We want to find the pressure that brings the volume per atom of HgO2 (Pa-3) to 13.73 Å³, with a tolerance of 0.08 Å³, using PBEsol calculations in the unnamed plane-wave code. Runs are available only at 0, 5, 10 and 15 GPa, and no intermediate settings may be used.

Starting at 10 GPa, we find 12.64 Å³. So far the value is too low. Since pressure lowers the volume per atom, the next setting should lie on the side that corrects this, and we therefore try 5 GPa, which gives 13.12 Å³.

If the last two results are joined by a straight line, the target falls at about -1.4 GPa. We calculate at 0 GPa, the available setting nearest to it, and get 13.76 Å³. That is close enough to 13.73 Å³ to meet the tolerance, and the search is therefore finished.

For reference, every run from this exercise is collected in the following table in the order it was carried out.

```
pressure (GPa)  volume per atom (Å³)
10                             12.64
5                              13.12
0                              13.76
```